# HfSiO4 (Ima2): finding the strain along [100] under uniaxial stress that gives the wanted uniaxial stress

I looked for the strain along [100] under uniaxial stress that gives HfSiO4 (Ima2) a uniaxial stress of -0.41 GPa, allowing 0.07 GPa either way. The calculations use PBE in VASP. The available runs cover -1, -0.5, +0.5 and +1 % and nothing in between.

At -1 % the result is -0.75 GPa. At this point the value was too low, and it is known that more stretching needs more tensile stress. Following that, I tried +0.5 %, which gave 0.38 GPa. A linear estimate gives about -0.55 %. The nearest available setting is -0.5 %, and there the value is -0.37 GPa. This result meets the target within the tolerance, and three runs were enough.